Which of 10 crystals that contain calcium has a Debye temperature of 411.7 K, within 20.0 K? We calculate the Debye temperature with PBE in the unnamed plane-wave code, one candidate at a time. The table below gives the mean nearest-neighbour distance for each candidate, taken from earlier calculations.

```
candidate            mean nearest-neighbour distance (Å)
Cs3Rb2Ca2As3 (Imm2)                                 3.47
Ca3Mg3N4 (P2/m)                                     2.14
BaCa4Si3 (P4/mmm)                                   2.99
CaLaAl2O6 (Fm-3m)                                   2.05
CaPd5 (P6/mmm)                                      2.76
CaBe3O4 (I-42m)                                     1.75
Sr2Ca (C2/c)                                        4.09
CaNi3C (Pm-3m)                                      2.14
Cs5Ca2As3 (I4/mmm)                                  3.50
Ca2PbO4 (Pbam)                                      2.25
```

We can use what earlier results tell us about crystals that contain calcium. In these, the ones with a larger mean nearest-neighbour distance mostly have a lower Debye temperature, and this steers the search.

1. Our first calculation is for Ca3Mg3N4, with a result of 518.9 K.
2. We are too high, which points to a crystal with a larger mean nearest-neighbour distance. With 2.76 Å, CaPd5 fits, and it gives 306.3 K.
3. A linear estimate from the last two results suggests a mean nearest-neighbour distance of roughly 2.45 Å. Ca2PbO4, with 2.25 Å, is the nearest candidate left, and its result is 406.9 K.

With that, this crystal meets the target of 411.7 K, and no further candidates need checking.